Goal: a density of 5.3 g/cm³, to within 0.1 g/cm³. The candidates are 13 crystals that contain oxygen. SevenNet-0 calculations in SevenNet are run for one at a time. For every candidate, the mean atomic mass is known in advance:

| candidate | structure | mean atomic mass (u) |
|---|---|---|
| K2La2SiC3O12 | Pm | 30.6 |
| ZrAl2O5 | Cmcm | 28.1 |
| LaScAl2O6 | R32 | 33.4 |
| LaSbO4 | Cmc2_1 | 54.1 |
| Ba2TiPbO6 | Amm2 | 62.6 |
| Sr4Zr2SnPbO12 | P4/m | 52.5 |
| LiTaNbAgO6 | R3 | 48.5 |
| CaRuO3 | Pnma | 37.8 |
| Ti2IrRuO8 | Cmm2 | 43.1 |
| MgTa2O6 | Cmmm | 53.6 |
| BaSrRu2O6 | Amm2 | 52.3 |
| IrMoO5 | Amm2 | 52.6 |
| KLi2AuO2 | I4mm | 47.0 |

For crystals that contain oxygen, earlier results help. When the mean atomic mass is higher, the density is mostly higher as well. The choice follows this trend.

The search begins with ZrAl2O5. It gives 4.0 g/cm³. This falls short. A higher mean atomic mass should help, so CaRuO3 is tried. Its mean atomic mass is 37.8 u, its result 5.3 g/cm³. This is within the tolerance. It is the crystal we were looking for.